Calculations with PBEsol in GPAW serve to find the biaxial strain in the (111) plane that brings the density of ZnO (zinc blende) to 5.61 g/cm³, to within 0.02 g/cm³. Calculations are available only at -1.5, 0, +1.5 and +3 %, so the answer must be chosen from these settings.

In the first run, at 0 %, the value obtained is 5.73 g/cm³. Because stretching a crystal usually lowers its density, a value that is too high calls for a move to +3 %. That setting gives 5.55 g/cm³. A straight line through the two latest results gives about +2.0 % for the target. The nearest available setting, +1.5 %, yields 5.64 g/cm³. Between the neighbouring settings +1.5 % and +3 % the result crosses 5.61 g/cm³, but no available setting lands within the tolerance. The closest is +1.5 %, at 5.64 g/cm³. A linear estimate puts the crossing at about +2.0 %.

The table that follows gives each run in turn, from first to last.

```
strain (%)  density (g/cm³)
0                      5.73
3                      5.55
1.5                    5.64
```